We have 13 films that contain sulfur and want one whose ionisation energy is 6.211 eV, give or take 0.070 eV. The ionisation energy is calculated with PBE in Quantum ESPRESSO, one candidate at a time. Earlier calculations already give the band gap of each candidate, listed below.

```
candidate,crystal structure,film,band gap (eV)
Cd4Se3S(010),Cm,10.8 Å,1.4
Sn2Pb3SeS4(11-20),R3m,6.4 Å,0.5
Zn5Se4S(11-20),R3m,6.0 Å,2.0
Zn3TeSeS(010),Cm,8.2 Å,2.0
ZnS(11-20),P6_3mc,3.8 Å,3.0
CdS(11-20),–,"8 Å, S at the surface",1.8
Pb4TeS3(100),C2/m,7.1 Å,0.5
InCuSeS(010),Cc,4.0 Å,1.4
K2TaAgS4(010),Fddd,13.5 Å,2.0
NaS(10-10),P-62m,4.4 Å,1.1
Zn3HgS4(010),Cm,3.9 Å,2.5
BiS2(001),C2/m,4.4 Å,1.5
CdHgSeS(11-20),–,"8 Å, Se at the surface",1.0
```

We lean on earlier results for films that contain sulfur, in which a larger band gap mostly goes together with a higher ionisation energy.

1. Our first calculation, for Zn5Se4S(11-20), gives 5.768 eV.
2. That is too low, so we moved to a crystal with a larger band gap: Zn3HgS4(010), at 2.5 eV. It gives 6.188 eV.

With that, we have found the crystal we wanted, and no further candidates need checking.